**Search among crystals with the cubic perovskite structure that contain oxygen for a target density**

Sought is a crystal among 10 crystals with the cubic perovskite structure that contain oxygen whose density is 3.96 g/cm³ (within 0.10 g/cm³). Candidates are calculated one after the other with WC, using SIESTA 5.4.2. The candidates are listed with their known mean atomic mass.

| candidate | mean atomic mass (u) |
|---|---|
| CaZrO3 | 36 |
| BaNbO3 | 56 |
| BaZrO3 | 55 |
| SrRuO3 | 47 |
| SrCrO3 | 38 |
| TaAgO3 | 67 |
| SrZrO3 | 45 |
| CaTiO3 | 27 |
| LaMnO3 | 48 |
| SrVO3 | 37 |

Among crystals with the cubic perovskite structure that contain oxygen, a higher mean atomic mass has mostly been found together with a higher density in earlier results. The choice of the next candidate was guided by this.

For CaZrO3, the first candidate, a density of 4.32 g/cm³ is calculated. The value lies above the target, and a candidate with a lower mean atomic mass is taken: CaTiO3 (27 u), which gives 3.97 g/cm³. The target of 3.96 g/cm³ is met within the tolerance, so this crystal is the one that was looked for.